### Searching among crystals that contain gallium for a given minimum optical phonon frequency

This section searches 12 crystals that contain gallium for a minimum optical phonon frequency of 136 cm⁻¹, with a tolerance of 4 cm⁻¹. The minimum optical phonon frequency is calculated for each candidate in turn, with PBEsol in the unnamed code. Earlier calculations provide the volume per atom for all candidates, shown in the table.

```
candidate          volume per atom (Å³)
Sc2AlGaO6 (P-6m2)                10.635
AlGaNi2 (Heusler)                11.765
Ga2Cu2Se3S (C2)                  20.616
Sc2ZnGa (P4/mmm)                 17.998
Y2AlGaNi8 (Cmmm)                 13.611
Ga5Sb3P2 (R3m)                   25.058
Sc2AlGaN4 (Cm)                   10.088
GaCu7 (Fm-3m)                    11.672
Al4GaIr5 (P4/mmm)                13.443
SrZn3Ga (I4mm)                   19.570
GaInN2 (Cm)                      13.324
Al2Ga3Sb5 (R3m)                  28.792
```

The choice is guided by a trend seen in earlier results for crystals that contain gallium: those with a larger volume per atom mostly show a lower minimum optical phonon frequency. Starting with Ga5Sb3P2, the minimum optical phonon frequency comes out at 35 cm⁻¹. The value falls short of the target. Next is Sc2AlGaN4, which has a smaller volume per atom (10.088 Å³), and it gives 134 cm⁻¹. Since the value is within the tolerance, this crystal is the answer, and no further crystals need to be checked.